## Searching crystals that contain titanium for a target elastic constant C33

This record follows a search through 14 crystals that contain titanium for an elastic constant C33 of 301.5 GPa, within 10.0 GPa. Each candidate is calculated in turn with PET-OMat-S, using UPET 0.3.1. Earlier calculations give the formation energy for every candidate, as shown in the following table.

```
candidate    structure  formation energy (eV/atom)
Li2ScTiRh4        R-3m                     -0.6091
TiCoCuRu          P4mm                     -0.1369
TiTaW2          P4/mmm                     -0.0037
Ti3Al2W3           R32                     -0.1686
TiTaNb2N4         P4mm                     -1.1624
TiTa2Ru3        P4/mmm                     -0.4537
ZrTi2Cr2N5         R3m                     -1.2272
TiAlAg        P6_3/mmc                     -0.1840
TiFe2Mo         P4/mmm                     -0.1035
TiCo2Si2        I4/mmm                     -0.6149
Ti2Cu2Ag           R3m                      0.0992
Ti4Al3CoCu8     P4/mmm                     -0.1253
TiTaNbCo9         P4mm                     -0.2200
Ti4TaC5           R-3m                     -0.8542
```

The choice is guided by what earlier results show for crystals that contain titanium: where the formation energy is higher, the elastic constant C33 is mostly lower.

First we calculate TiAlAg, which gives 153.7 GPa.

Since the value falls short of the target, Ti4TaC5 was taken next because of its lower formation energy of -0.8542 eV/atom. The result is 465.4 GPa.

From a linear estimate based on the last two results, the target should lie at a formation energy of roughly -0.5018 eV/atom. We take TiTa2Ru3, whose formation energy of -0.4537 eV/atom is nearest, and get 288.1 GPa.

A linear estimate from the last two results points to a formation energy of about -0.4840 eV/atom. The closest candidate left is Li2ScTiRh4, at -0.6091 eV/atom. It gives 205.7 GPa.

Li2ScTiRh4 moves the result away from the target, against what its formation energy would suggest. The search continues with this in mind. Since the value falls short of the target, TiCo2Si2 was taken next because of its lower formation energy of -0.6149 eV/atom. The result is 302.0 GPa.

This crystal is the one the search was for. It took five runs to find it.